The target was a band gap of 0.304 eV, within 0.060 eV, among 12 crystals that contain cadmium. Each candidate was calculated separately with WC in GPAW 26.7.0. Structural relaxation had been carried out earlier with a different method, r2SCAN.

The known values of mean atomic mass for the candidates were:

| candidate | structure | mean atomic mass (u) |
|---|---|---|
| Mg2CdBi2 | P-3m1 | 116 |
| MgCdB4H16 | Cmm2 | 9 |
| ZnCd2Hg3Te3S3 | Cm | 114 |
| LaY2Cd3 | P-3m1 | 109 |
| Cd2Hg2Te3Se | P3m1 | 136 |
| CdHgTeSe | Pm | 130 |
| MgAlIn3CdS8 | R3m | 55 |
| MgCdHg2SeS3 | Pm | 89 |
| Cd5HgTe6 | Cm | 127 |
| CdTe | wurtzite | 120 |
| MgCd2Te3 | P3m1 | 105 |
| CdPb2S3 | Immm | 104 |

The choice of candidates followed earlier results for crystals that contain cadmium, in which a higher mean atomic mass mostly came with a smaller band gap.

First, MgCd2Te3 was calculated, giving 0.950 eV. A result that high called for a higher mean atomic mass. The next candidate, Cd5HgTe6, with a mean atomic mass of 127 u, gave 0.291 eV. This crystal was the one sought, and no further candidates were examined.